Target: a volume per atom of 9.75 Å³ for HfB2 (P6/mmm), within 0.04 Å³. Calculations with PET-OMAD-S in UPET 0.3.1 search over share of Hf replaced by Ta. Runs can be made at 0, 25, 50, 75 and 100 % and at no other settings.

The first run, at 50 %, gives 9.33 Å³. That is too low, and one run does not show which way to go. A second run at 25 % gives 9.52 Å³. Right direction, too short a step. The next run, at 0 %, gives 9.76 Å³. This is within tolerance of the target, 9.75 Å³, and the search ends after three runs. Interpolation between the runs gives about 1.0 % for exactly 9.75 Å³.